The search covers 9 crystals that contain cobalt, with a target transverse speed of sound of 1.94 km/s and a tolerance of 0.04 km/s. Calculations are made with SevenNet-0 in SevenNet, one candidate at a time.

For each candidate, the volume per atom from previous calculations is shown in the table below.

```
candidate,structure,volume per atom (Å³)
FeCoNi2,Pmmm,10.987
Na2GaCoO4,P-3m1,10.616
FeCo2Pd,P4mm,12.340
ZnCo3C,Pm-3m,10.456
CoNi2Pt,Pmm2,12.155
Fe3Co2Pt,P4/mmm,12.177
CoNiSiGe,Pmc2_1,12.658
Ti3Co2PdGe3,Amm2,14.433
SrCaCo8Sn4,I422,16.986
```

The choice is guided by a trend seen in earlier results for crystals that contain cobalt: as the volume per atom rises, the transverse speed of sound mostly falls.

A transverse speed of sound of 3.11 km/s is obtained for ZnCo3C, the first candidate. The result is too high. Ti3Co2PdGe3, whose volume per atom is larger at 14.433 Å³, follows and gives 2.29 km/s. This is too high, so a crystal with a larger volume per atom is taken next: SrCaCo8Sn4, with 16.986 Å³. It gives 1.63 km/s. The search was ended without a match. From the results obtained and the rule applied in the search, the wanted crystal is expected to have a volume per atom between 14.433 Å³ and 16.986 Å³, but none of the untried candidates falls in this range. The closest value was found for SrCaCo8Sn4, at 1.63 km/s.